Using MACE-MPA-0 in MACE, we look for the biaxial strain in the (001) plane that brings the minimum optical phonon frequency of FeP2 (Pnnm) to 180 cm⁻¹, within 1 cm⁻¹. Only the settings 0, +1.5, +3 and +4.5 % are available for runs.

At 0 %, the first value obtained is 206 cm⁻¹. With the first run at the end of the available range and its result too high, the search can only move one way. Next is +1.5 %, which gives 202 cm⁻¹. Since the last step fell short of the target while moving the right way, we continue to +3 %. The result is 193 cm⁻¹. From a straight line through the last two runs, the target should lie near +5.2 %. A run at +4.5 %, the nearest setting on offer, gives 180 cm⁻¹. This meets the target of 180 cm⁻¹ within the tolerance, so no further runs are needed.